Crystals that contain platinum: finding a crystal by its mean nearest-neighbour distance

We have 17 crystals that contain platinum. We want one whose mean nearest-neighbour distance is 2.799 Å, give or take 0.020 Å. Candidates are calculated one by one with revPBE in SIESTA. The known values of mean atomic mass for the candidates are as follows.

| candidate | mean atomic mass (u) |
|---|---|
| GaIn3Pt2 (P-4m2) | 134.1 |
| PdPt3Si3Ge (Pm) | 106.1 |
| Al8Cu2PtRu (C2) | 53.3 |
| TiPt (CsCl type) | 121.5 |
| NiPt3Si2Ge2 (Pm) | 105.7 |
| CaPt5 (P6/mmm) | 169.2 |
| ZrPt (CsCl type) | 143.2 |
| Al2Pt (P4/mmm) | 83.0 |
| PdPt (P4/mmm) | 150.8 |
| NiPt3Si4 (Pm) | 94.5 |
| TiPtSi (F222) | 90.3 |
| Al8Ag2PtRu (C2) | 60.6 |
| CoPdPt2Si2Ge2 (I4mm) | 94.6 |
| Co3PtSi3Ge (Pm) | 66.1 |
| Pt2Si (I4/mmm) | 139.4 |
| Al4NiCu2Pt (Pmm2) | 61.1 |
| CaCuPt4 (Cmmm) | 147.3 |

For crystals that contain platinum, earlier results link mean atomic mass and mean nearest-neighbour distance. Where the mean atomic mass is higher, the mean nearest-neighbour distance is mostly larger too. That steers the search.

1. First up is GaIn3Pt2, with a result of 2.775 Å.
2. The result is below the target. We move to Pt2Si, with a higher mean atomic mass of 139.4 u. Its result is 2.505 Å.
3. This goes the wrong way. Pt2Si breaks the rule of thumb, which shows that the mean atomic mass alone does not decide. The search continues. A higher mean atomic mass should bring the value up. So we try CaPt5, at 169.2 u. The result is 2.782 Å.

This crystal meets the target of 2.799 Å. The search is complete.